Question: what biaxial strain in the (10-10) plane gives ZnCO3 (R-3c) a volume per atom of 9.002 Å³, within 0.030 Å³? Runs at several settings with PBEsol in SIESTA 5.4.2 answer it. The calculations are limited to -3, -1.5, 0, +1.5 and +3 %, and no other settings are possible.

A first calculation at 0 % gives 9.315 Å³.

The value so far is too high. Since stretching a crystal usually gives it more volume, the next setting should lie on the side that corrects this, so the next run uses -3 %. It gives 8.986 Å³.

That is close enough to the target 9.002 Å³, and the search ends after two runs.